### Tuning the volume per atom of TaCrS4 (Cmmm) by strain along [010] under uniaxial stress

We seek the strain along [010] under uniaxial stress at which TaCrS4 (Cmmm) has a volume per atom of 19.113 Å³, to within 0.020 Å³. The volume per atom is calculated with MACE-MPA-0 using MACE. Consider only -1.5, -0.75, 0, +0.75 and +1.5 %, since runs at any other setting are not possible here.

The run at 0 % returns 19.223 Å³. The value so far is too high. Since stretching a crystal usually gives it more volume, the next setting is −1.5 %. It gives 19.032 Å³. The line through the two most recent results meets the target at roughly −0.86 %. Rounded to an available setting, this is −0.75 %, giving 19.126 Å³. The tolerance is satisfied, and the search is complete.